Here we ask which of 15 crystals of space group P2_1/c comes within 0.10 eV/atom of a formation energy of −1.50 eV/atom. Calculations with r2SCAN in VASP 6.6.1 are run for one candidate after another.

Earlier calculations provide the volume per atom of every candidate, as listed here.

| candidate | volume per atom (Å³) |
|---|---|
| NaHSO4 | 11.586 |
| LuYAl2O6 | 12.051 |
| Li2SO4 | 11.531 |
| ZrSe2 | 23.828 |
| Na3YCl6 | 24.787 |
| Al4RuOs | 13.884 |
| LuScAl2S6 | 20.066 |
| HfO2 | 11.378 |
| NbGaO4 | 9.954 |
| CuBO2 | 11.153 |
| Ca3WO6 | 12.959 |
| ZrSiO4 | 10.061 |
| NiIrGe2 | 14.477 |
| TaNbO4 | 11.784 |
| RbBSe3 | 27.705 |

Earlier results show that, for crystals of space group P2_1/c, the formation energy is mostly higher where the volume per atom is larger. This is the rule we use to pick candidates.

Our first calculation is for Ca3WO6, with a result of −3.08 eV/atom. The result is below the target. We therefore move to a larger volume per atom and try LuScAl2S6 (20.066 Å³), which gives −1.60 eV/atom. So this crystal is the one we were searching for, and we can stop here.